**A target substitution energy among point defects in crystals that contain aluminium**

One at a time, 15 point defects in crystals that contain aluminium are calculated with PBE in the unnamed plane-wave code until one gives a substitution energy of 0.76 eV within 0.10 eV. From earlier calculations, the change in volume per atom of every candidate is already known and is given in the following table.

```
candidate     crystal structure                                                               defect  change in volume (%)
Al13Os4                    C2/m                                           Sn-doped, cell of 34 atoms                  1.59
Al4Ga4Sb5As3                 Cm                                           Zn-doped, cell of 32 atoms                 −0.63
Al2CS                       R3m  P-doped, −3.6% biaxial strain in the (0001) plane, cell of 28 atoms                  0.88
ScAl2In3N6                 P31m                                           Sn-doped, cell of 36 atoms                  0.51
TiTaAl4                    Amm2                                            W-doped, cell of 36 atoms                 −0.55
Al4CuIr                    R-3m                                           Ag-doped, cell of 24 atoms                  1.31
Ti2AlPt2P                   R3m                                           Au-doped, cell of 24 atoms                  1.24
Be2Al3GaO8                   Pm                                           Cd-doped, cell of 42 atoms                  3.17
ScAlO3                      R32                                            F-doped, cell of 40 atoms                  0.68
AlGaFeCo                   P4mm                                           Si-doped, cell of 32 atoms                 −0.91
Al2Ga2InSb5                 R3m                                           Ge-doped, cell of 40 atoms                 −1.23
YSc3Al2N6                    C2                                           Mg-doped, cell of 36 atoms                  0.23
AlGaCu2Se4                  I-4                                           Sb-doped, cell of 32 atoms                  1.54
AlIn4Sb3N2                  R3m                                           Se-doped, cell of 30 atoms                 −0.59
Al2SbAs                      Cm                                           Se-doped, cell of 24 atoms                  0.99
```

The choice of candidates relies on a trend from earlier results for point defects in crystals that contain aluminium: a larger change in volume per atom mostly goes with a higher substitution energy.

The first candidate, Se-doped AlIn4Sb3N2, gives a substitution energy of −1.33 eV.

Next is Sn-doped ScAl2In3N6, whose change in volume per atom of 0.51 % is larger. Its result is 0.75 eV.

Matching the target of 0.76 eV, this crystal is the one sought, found after two runs.